Finding the share of Te replaced by S that gives CdTe (zinc blende) its target mean nearest-neighbour distance

The question for CdTe (zinc blende) is at which share of Te replaced by S its mean nearest-neighbour distance reaches 2.5198 Å, within 0.0100 Å. We answer it with PBEsol calculations in VASP. For this study, runs are limited to 0, 25, 50, 75 and 100 %, with nothing in between.

Our first run is at 0 %. It comes out at 2.8114 Å. Too high at the very first setting, which was already at the edge of the range. So the search can only continue on one side, and 50 % is the next stop. It returns 2.6199 Å. From the last two runs, a linear estimate lands at about 76 %. The closest setting we can use is 75 %. Result: 2.5758 Å. The last step went the right way but not far enough, so we go further, to 100 %. It gives 2.5257 Å. The search ends here, since this is within the tolerance. Total: four runs.

The table below lists every run from this memo in the order it was carried out.

```
share replaced (%),mean nearest-neighbour distance (Å)
0,2.8114
50,2.6199
75,2.5758
100,2.5257
```